# Finding the biaxial strain in the (010) plane that gives Ni2Pd2Si3Ge (Pm) a target volume per atom

The task is to find the biaxial strain in the (010) plane that gives Ni2Pd2Si3Ge (Pm) a volume per atom of 13.221 Å³, to within 0.008 Å³. The runs use LDA in GPAW 26.7.0. Calculations are available only at the following settings: -0.75, 0, +0.75 and +1.5 %.

At 0 %, the result is 13.286 Å³. The value so far is too high. Since stretching a crystal usually gives it more volume, the next run moves to -0.75 %, which gives 13.218 Å³. This lies within the tolerance of the target, so the search ends after two runs. Between the runs, an interpolation places 13.221 Å³ at about -0.717 %.